Task: find the pressure at which La2Y2Si3 (P-6m2) has a density of states near the Fermi level of 0.972 states/eV per atom ± 0.008 states/eV per atom, using r2SCAN in VASP. Runs can be done only at 0, 1.5, 3 and 4.5 GPa.

A first calculation at 0 GPa yields 1.022 states/eV per atom.
Since the first run, at an extreme setting, came out too high, the search can only move in one direction. 3 GPa is next and yields 0.912 states/eV per atom.
From a straight line through the last two points, the target lies at about 1.4 GPa. At 1.5 GPa, the nearest available setting, the run gives 0.967 states/eV per atom.
That meets the target 0.972 states/eV per atom within the tolerance. Search complete after three runs.